## Crystals that contain bromine: looking for a suitable mean nearest-neighbour distance

Here is the search for a mean nearest-neighbour distance of 2.089 Å, within 0.040 Å, among 16 crystals that contain bromine. The mean nearest-neighbour distance was calculated for one candidate at a time, with MACE-MPA-0+D3(BJ) in MACE.

The table below lists each candidate together with its mean atomic mass, known beforehand.

| candidate | structure | mean atomic mass (u) |
|---|---|---|
| ZrHfBr2Cl6 | P1 | 64 |
| Sb4AsTe4Br | Cm | 115 |
| Cs2Pb2Br3Cl3 | Fmmm | 103 |
| K3BrCl2 | P-6m2 | 45 |
| NaLiNb2Br12 | Pc | 73 |
| Cs3I2Br | Cmmm | 122 |
| SrPbBr4 | P4/nmm | 102 |
| SrSnBr4 | P4/nmm | 88 |
| LiBrO3 | R3m | 27 |
| Mg2BrCl3 | P-1 | 39 |
| Rb2TeBr6 | Fm-3m | 86 |
| Be4I5Br3 | P1 | 76 |
| MgZnI2Br2 | Pmm2 | 84 |
| K2CuBiBr6 | Fm-3m | 83 |
| CdHg3Br8 | Pmm2 | 113 |
| ScNbBr2N2 | Pmm2 | 54 |

I chose candidates with one trend in mind: in earlier results for crystals that contain bromine, those with a higher mean atomic mass tend to have a larger mean nearest-neighbour distance.

For Cs3I2Br, the first candidate, the mean nearest-neighbour distance came out as 3.812 Å. Being above the target, this pointed towards a lower mean atomic mass, so I took Mg2BrCl3 next, with a mean atomic mass of 39 u, and got 2.530 Å. Since the result is above the target, I picked LiBrO3, whose mean atomic mass is lower, at 27 u. It came out at 1.742 Å. No luck, I'm sorry to say. The search is done, and whilst the results and the guiding rule suggest a mean atomic mass somewhere from 27 u to 39 u, there isn't an untried candidate within those bounds. Of everything tested, LiBrO3 came nearest, at 1.742 Å.